Target: a lattice parameter c of 13.42 Å for Si4Ge3Sn (P3m1), within 0.10 Å. The share of Ge replaced by C is varied. Runs use GFN1-xTB in tblite 0.8.0. Runs are available only at 0, 33.3, 66.7 and 100 %.

The search starts at 100 %. The result is 11.46 Å. The first run used the setting at the end of the range, and its value was too low. Only settings on one side remain. The next run uses 66.7 % and gives 12.11 Å. Still short of the target, in the right direction. The next run is at 33.3 %, giving 12.96 Å. The last two runs, joined by a straight line, point to about 15 %. The closest available setting is 0 %, which gives 13.45 Å. This is within the tolerance. The search ends.